Using PBE in Quantum ESPRESSO, we searched for the pressure that brings the minimum direct gap of Hf3TiO8 (P-4m2) to 2.396 eV, with a tolerance of 0.005 eV. The calculations could only be carried out at 0, 4, 8, 12 and 16 GPa, so the answer has to be read from these settings.

A first run at 0 GPa yielded 2.305 eV. After the first run, made at an extreme of the range, came out too low, the direction of the search was fixed, and the following run at 8 GPa produced 2.353 eV. Drawing a straight line through the two most recent results puts the target near 15.2 GPa. We therefore chose 16 GPa, which is as close as the settings allow, and found 2.399 eV. This lies within the tolerance, so the search ended here after three runs.